## Searching crystals that contain barium for a target transverse speed of sound

Using PBEsol in the unnamed plane-wave code, we calculate the transverse speed of sound of 15 crystals that contain barium one after another until one reaches 2.344 km/s within 0.100 km/s.

The following table gives the volume per atom of each candidate as obtained in earlier calculations.

| candidate | structure | volume per atom (Å³) |
|---|---|---|
| Ba2CaTi3O9 | Cmmm | 12.1 |
| BaSrAgSbO6 | I-4 | 13.9 |
| BaCaLi2Bi2 | P-3m1 | 28.4 |
| BaSe3 | P4/mbm | 25.9 |
| Ba4Cl3F5 | Pm | 23.0 |
| Ba3HfSn2O9 | P-3m1 | 14.1 |
| Ba2TaRuO6 | Fm-3m | 13.0 |
| Ba3SrNb2Al2O12 | I4mm | 12.5 |
| BaSc2B2O7 | R32 | 17.5 |
| BaReF6 | R-3m | 14.7 |
| Ba2ZrHfO6 | P4/mmm | 14.5 |
| Ba2GaSbO6 | P4/mmm | 13.2 |
| Ba2CaTi3O9 | P-3m1 | 12.1 |
| BaNa4SrCd2Sb4 | Pm | 29.6 |
| BaMgGa3 | I-4m2 | 23.0 |

For crystals that contain barium, earlier results link a larger volume per atom to a lower transverse speed of sound in most cases, which directs the search.

We start with BaNa4SrCd2Sb4, whose transverse speed of sound comes out at 1.745 km/s. This is too low, so we turn to a crystal with a smaller volume per atom: BaCaLi2Bi2, with 28.4 Å³, gives 2.108 km/s. The last two results place the target at a volume per atom of about 27.6 Å³ on a straight line. Nearest among the remaining crystals is BaSe3 (25.9 Å³), which gave 2.231 km/s. Since the result is too low, the next candidate has a smaller volume per atom. For Ba4Cl3F5 (23.0 Å³), we obtain 1.357 km/s. Here Ba4Cl3F5 breaks the expected trend, ending further from the target, and volume per atom therefore cannot decide alone. The search continues. Being below the target, this points to a crystal with a smaller volume per atom, and BaSc2B2O7, at 17.5 Å³, yields 2.370 km/s. This crystal meets the requirement, and no further candidates need checking.